# Screening aluminium vacancies for a target defect formation energy

Among 11 aluminium vacancies, one is wanted with a defect formation energy of 4.4 eV, give or take 0.3 eV. The defect formation energy comes from r2SCAN calculations in VASP 6.6.1, run for one candidate at a time.

From earlier calculations, the candidates have the following values of outward shift of the neighbours.

| candidate | crystal structure | defect | mean outward shift of neighbours (Å) |
|---|---|---|---|
| Al2O3 | C2/m | Al vacancy (4-fold site), cell of 29 atoms | 0.094 |
| La3Al11 | Immm | Al vacancy (12-fold site), cell of 27 atoms | 0.003 |
| TiAl6W | Cmmm | Al vacancy (site 3 of 3), cell of 31 atoms | -0.019 |
| TiTaAl4 | Amm2 | Al vacancy (site 1 of 4), cell of 35 atoms | -0.022 |
| Ti2TaNbAl12 | Pmmm | Al vacancy (site 6 of 6), cell of 31 atoms | -0.036 |
| Al3CuAg | P3m1 | Al vacancy (12-fold site), cell of 29 atoms | -0.042 |
| Al4InN5 | R-3m | Al vacancy (site 2 of 2), cell of 39 atoms | 0.089 |
| TaAlO4 | C2/m | Al vacancy, cell of 35 atoms | 0.152 |
| YAl3 | P6_3/mmc | Al vacancy, cell of 23 atoms | -0.005 |
| AlInB2P4 | R3m | Al vacancy, cell of 31 atoms | -0.220 |
| Y3AlN4 | P-43m | Al vacancy, cell of 31 atoms | 1.155 |

Earlier results for aluminium vacancies show that those with a larger outward shift of the neighbours mostly have a higher defect formation energy, which helps guide the choice. Starting with the Al vacancy in TaAlO4, the calculation gives 13.7 eV. Since the result is above the target, a crystal with a smaller outward shift of the neighbours comes next. The Al vacancy in AlInB2P4, at -0.220 Å, gives 3.2 eV. Drawing a straight line through the two latest results, the target should lie near an outward shift of the neighbours of -0.177 Å. The closest remaining candidate is the Al vacancy in Al3CuAg (-0.042 Å), which yields 0.1 eV. Against the rule of thumb, the Al vacancy in Al3CuAg ends up further from the target. Clearly the outward shift of the neighbours is not the only thing that matters here, so the search continues. Since the result is below the target, a crystal with a larger outward shift of the neighbours comes next. The Al vacancy in Al2O3, at 0.094 Å, gives 4.3 eV. So this is the crystal in question, and the search stops after four runs.